### Which of the crystals that contain hydrogen has the refractive index at 589 nm I was after

I searched 8 crystals that contain hydrogen for a refractive index at 589 nm of 1.63, with a tolerance of 0.01, calculating one candidate at a time with r2SCAN in VASP.

For each candidate, the band gap is known from earlier calculations and is shown below.

```
candidate,band gap (eV)
TiSnH6 (Fm-3m),0.0
CaHF (P4_222),3.8
Ca4H7F (P-43m),1.5
CaHF (P4/nmm),3.1
Ca4H3F5 (P-43m),5.4
CaHF (P-43m),4.2
CaHF (half-Heusler),5.1
CaH2 (fluorite),0.6
```

Earlier results for crystals that contain hydrogen suggest that the refractive index at 589 nm is mostly lower when the band gap is larger. That guided my choice.

For TiSnH6, my first candidate, the refractive index at 589 nm is 1.79. Since the value is too high, the next choice is CaHF (P4/nmm), whose band gap is larger at 3.1 eV. The result is 1.72. This is too high, so a crystal with a larger band gap is next: CaHF (P-43m), with 4.2 eV. It gives 1.71. With the value too high, the next candidate is Ca4H3F5, with a larger band gap (5.4 eV). It yields 1.63. That matches 1.63, so this is the crystal I was after, found in four runs.